To find a crystal with an effective electron mass of 1.43 mₑ, within 0.10 mₑ, among 10 crystals that contain hydrogen, we calculate the effective electron mass of the candidates one by one, with LDA in VASP. The geometry of each crystal comes from an earlier relaxation with HSE06+D3. For each candidate the minimum direct gap is known from earlier calculations, and the values are as follows.

| candidate | minimum direct gap (eV) |
|---|---|
| H11C16N3 (P-1) | 1.87 |
| TeH4CN2 (Pnma) | 2.67 |
| TeH5C5N3 (P-1) | 1.16 |
| H4CSN2 (Pnma) | 3.29 |
| H5C5N3O (P-1) | 2.17 |
| CdH6C2 (P2_1/c) | 3.74 |
| H4C8N (P-1) | 1.57 |
| PH2SeC8F3 (P-1) | 1.62 |
| H15C14SO (P-1) | 0.86 |
| PH2C8OF3 (P-1) | 1.68 |

In earlier results for crystals that contain hydrogen, the minimum direct gap and the effective electron mass mostly move in opposite directions: a larger minimum direct gap tends to come with a smaller effective electron mass. This informs which candidate we take.

1. For H15C14SO, the first candidate, the effective electron mass is 2.38 mₑ.
2. Too high. The next candidate, H4C8N, has a larger minimum direct gap of 1.57 eV and gives 2.31 mₑ.
3. That is too high, so we turn to a crystal with a larger minimum direct gap: H11C16N3, whose minimum direct gap is 1.87 eV. It gives 5.72 mₑ.
4. Contrary to the rule of thumb, H11C16N3 took us further from the target. The minimum direct gap alone does not decide the outcome, and we carry on. Since the value is too high, we pick a candidate with a larger minimum direct gap. That is CdH6C2, at 3.74 eV, which yields 0.90 mₑ.
5. If we draw a straight line through the last two results, the target falls at a minimum direct gap of roughly 3.53 eV. The closest candidate left is H4CSN2, at 3.29 eV, which yields 1.37 mₑ.

With this crystal the target of 1.43 mₑ is met, and the search ends after five runs.